The task is to pick, from 11 crystals that contain arsenic, a crystal whose band gap is 0.306 eV, give or take 0.040 eV. Each candidate is calculated in turn with revPBE, using GPAW. These calculations did not relax the structures themselves. The structures had already been relaxed with PBE. For each candidate, the mean atomic mass is already available. The table below lists it.

| candidate | structure | mean atomic mass (u) |
|---|---|---|
| Ga6Sb2AsP3 | C2 | 69.14 |
| Na4Ag2SbAs | Amm2 | 63.05 |
| AlGa3Sb2As2 | P1 | 78.69 |
| Al4SbAs2P | P-42m | 51.31 |
| Ga4AsN3 | Cm | 49.48 |
| AlInAsP | Pmm2 | 61.92 |
| BaFe2AsP | I4mm | 70.98 |
| Ga4AsP3 | Cm | 55.84 |
| GaInAsP | R3m | 72.61 |
| Ga3InSbAs3 | Pmm2 | 83.81 |
| Ga3InAs3P | Pmm2 | 72.47 |

When we choose among the candidates, a pattern from earlier results helps. In crystals that contain arsenic, those with a higher mean atomic mass mostly have a smaller band gap.

Our first choice is BaFe2AsP, and the calculation gives 0.000 eV.

Since the value is too low, a crystal with a lower mean atomic mass is chosen next. This is Na4Ag2SbAs, with 63.05 u, and it gives 0.700 eV.

A straight line through the last two results puts the target at a mean atomic mass of about 67.51 u. Of the candidates left, Ga6Sb2AsP3 comes nearest, with 69.14 u, and it gives 0.330 eV.

Ga6Sb2AsP3 meets the target with 0.330 eV. The search took three runs.